Which of these 12 crystals that contain mercury has a transverse speed of sound of 1.423 km/s, within 0.030 km/s? To answer that, the candidates were calculated one at a time with PET-OMat-S in UPET. Previous calculations provide the mean nearest-neighbour distance of all candidates, as follows:

```
candidate      structure  mean nearest-neighbour distance (Å)
Cd3HgSe4           P-43m                                 2.69
NaHgCl2           P4/mmm                                 2.94
Zn7HgTe7Se            Pm                                 2.65
Zn3Cd2HgS6            P1                                 2.41
In2HgS4              I-4                                 2.52
Hg2TeSe             P3m1                                 2.76
Mg3Hg3SeS5          P3m1                                 2.52
MnHgTe2              R3m                                 2.77
CdHg5Te2Se2S2         C2                                 2.69
Hg5Te2S3             R3m                                 2.64
HgTe            wurtzite                                 2.89
Zn4HgS5              R3m                                 2.37
```

A helpful pattern from earlier work on crystals that contain mercury is that those with a larger mean nearest-neighbour distance mostly have a lower transverse speed of sound. We can use that to decide which candidate to try.

The search begins with Zn4HgS5. Its transverse speed of sound is 2.453 km/s. That is too high, so the next candidate should have a larger mean nearest-neighbour distance: MnHgTe2, with a mean nearest-neighbour distance of 2.77 Å. It gives 1.418 km/s. This crystal is the answer, since its result is within the tolerance of the target.